We want the pressure at which the volume per atom of B2SbP (P-4m2) reaches 14.19 Å³, within 0.04 Å³, and we find it with PBEsol calculations in VASP. We can only run calculations at 0, 2, 4, 6 and 8 GPa, so those are the settings we have to work with.

We start at 4 GPa and get 14.08 Å³.

Right now we are too low. Here the physics helps: pressure lowers the volume per atom. That points us to 2 GPa, which gives 14.27 Å³. Between 2 GPa and 4 GPa there is no other setting, and the target of 14.19 Å³ lies between their results. Neither is within the tolerance, so we report the closer one, 2 GPa, with 14.27 Å³. Linear interpolation puts the target at about 2.8 GPa.